The question here is at which strain along [010] under uniaxial stress the band gap of Al2Ga3InN6 (Pm) reaches 1.58 eV, within 0.01 eV. We answer it with PBEsol calculations in SIESTA. One thing to keep in mind is that the structures were relaxed with r2SCAN before these calculations were done. Keep in mind that runs are possible only at -1, 0, +1 and +2 %, and at no other setting.

At 0 %, our first calculation comes out at 1.54 eV. The value is below the target, and one point doesn't show us the direction. A second run at +1 % gives 1.58 eV. That falls within the tolerance, so we are done.